Sought here is the share of Pt replaced by Pd that gives YbPt5 (P6/mmm) a bulk modulus of 147.34 GPa within 2.00 GPa. The values come from SevenNet-0 in SevenNet. At settings other than 20, 60, 80 and 100 %, no runs can be done.

At 80 %, the first run gives 131.22 GPa. That is too low, and one run does not show which way to go, so a second run follows at 20 %. It gives 153.25 GPa. Since 20 % and 80 % bracket the target, 60 % is tried next and yields 143.60 GPa. No setting meets the tolerance. The neighbouring settings 20 % and 60 % bracket the target of 147.34 GPa, but neither result lies close enough. Closest is 60 %, at 143.60 GPa. A straight line between the two results reaches the target at about 44 %.

All runs described above are listed below in the order in which they were made.

| share replaced (%) | bulk modulus (GPa) |
|---|---|
| 80 | 131.22 |
| 20 | 153.25 |
| 60 | 143.60 |